# Screening of sheets that contain selenium for a prescribed band gap

From 10 sheets that contain selenium, a crystal with a band gap of 1.34 eV, within 0.07 eV, is to be found. Candidates are calculated singly with HSE06+D3 in VASP.

Values of mean nearest-neighbour distance already calculated for the candidates are collected in the following table.

```
candidate          form  mean nearest-neighbour distance (Å)
Al2Se5         4 layers                               2.4040
Mo4Se7S        2 layers                               2.4642
MgPSe3         2 layers                               2.2948
SbSe2          2 layers                               2.4919
HfSe2      single layer                               2.6634
AsSe2      single layer                               2.3621
Sb2Te2Se   single layer                               2.9026
ZrSn3Se8       2 layers                               2.6871
Mo2SeS3    single layer                               2.4015
AlIn2Se3   single layer                               2.4924
```

The choice is guided by a trend seen in earlier results for sheets that contain selenium: as the mean nearest-neighbour distance rises, the band gap mostly falls.

The first candidate is AlIn2Se3, with a band gap of 2.79 eV.

This is too high, so a crystal with a larger mean nearest-neighbour distance is taken next: Sb2Te2Se, with 2.9026 Å. It gives 1.02 eV.

This is too low, so a crystal with a smaller mean nearest-neighbour distance is taken next: ZrSn3Se8, with 2.6871 Å. It gives 0.79 eV.

Contrary to the rule of thumb, ZrSn3Se8 lies further from the target, which shows that the mean nearest-neighbour distance alone does not decide. The search goes on. Since the value is too low, HfSe2 is calculated next for its smaller mean nearest-neighbour distance of 2.6634 Å. The result is 1.30 eV.

This matches 1.34 eV within the tolerance, so the search is concluded with this crystal.